For MgTe (wurtzite), find the biaxial strain in the (0001) plane that gives a mean nearest-neighbour distance of 2.761 Å, within 0.003 Å. Method PBE, program GPAW 26.7.0. The settings are limited to -4.5, -3, -1.5 and 0 %.

The first setting, 0 %, gives 2.815 Å. The value is too high. Since stretching a crystal usually moves its atoms apart, the next setting is −3 %, which gives 2.777 Å. A straight line through the last two results points to about −4.3 %. −4.5 % is the nearest setting and gives 2.761 Å. The target of 2.761 Å is met within tolerance, so the search stops here.